We ask at which biaxial strain in the (001) plane the minimum optical phonon frequency of ScAl2 (cubic Laves) reaches 149 cm⁻¹, within 1 cm⁻¹, and answer with r2SCAN calculations in the unnamed plane-wave code. Runs are available at 0, +1.5, +3 and +4.5 % and at no other setting.

A first calculation at 0 % gives 175 cm⁻¹. The opening run at the edge of the range returns a value above the target. That leaves settings on one side only, and +3 % comes next, with a result of 158 cm⁻¹. The last two runs define a straight line that hits the target at about +4.6 %. We calculate at the nearest available setting, +4.5 %, which gives 149 cm⁻¹. The result lies within the tolerance, which ends the search after three runs.